To find the pressure at which ZrTeH2O6 (R-3) has a lattice parameter a of 4.631 Å (within 0.004 Å), I ran PET-MAD-S 1.6 calculations in UPET. The set of possible settings is fixed: 0, 4, 8 and 16 GPa.

I started at 0 GPa, which gives 4.656 Å. So far the value is too high. The next setting follows from the fact that pressure usually shortens the lattice parameters, which points to 4 GPa. Its result is 4.631 Å. That meets the target within the tolerance, and the search ends there.